The search covers 14 crystals of two elements, with a minimum direct gap of 3.813 eV, within 0.200 eV, as the aim. One candidate at a time is calculated with PW91 in FLEUR. Before these calculations, the structures were relaxed with PBE. The candidates and their known mean atomic mass are these:

| candidate | mean atomic mass (u) |
|---|---|
| GaP (zinc blende) | 50.35 |
| Li2S (antifluorite) | 15.31 |
| CdF2 (fluorite) | 50.14 |
| ZnS (wurtzite) | 48.72 |
| AlN (wurtzite) | 20.49 |
| HfO2 (P4_2/mnm) | 70.16 |
| SrF2 (fluorite) | 41.87 |
| ZnTe (wurtzite) | 96.49 |
| CdSe (wurtzite) | 95.69 |
| RuSi (zinc blende) | 64.58 |
| GaN (rock salt) | 41.87 |
| AlN (rock salt) | 20.49 |
| CaS (rock salt) | 36.07 |
| ZnS (NiAs type) | 48.72 |

For crystals of two elements, earlier results show that a higher mean atomic mass mostly goes with a smaller minimum direct gap, and this guides the choice. Starting with AlN (rock salt), the result is 5.386 eV. Since the result is too high, SrF2 is taken next, with its higher mean atomic mass of 41.87 u. It gives 6.922 eV. The rule of thumb fails for SrF2, whose result moved away from the target, so more than the mean atomic mass is at work. The search goes on. Since the result lies above the target, the next candidate should have a higher mean atomic mass. The choice is HfO2 (70.16 u), giving 3.876 eV. The crystal sought is thus found, its value meeting the target of 3.813 eV within the tolerance.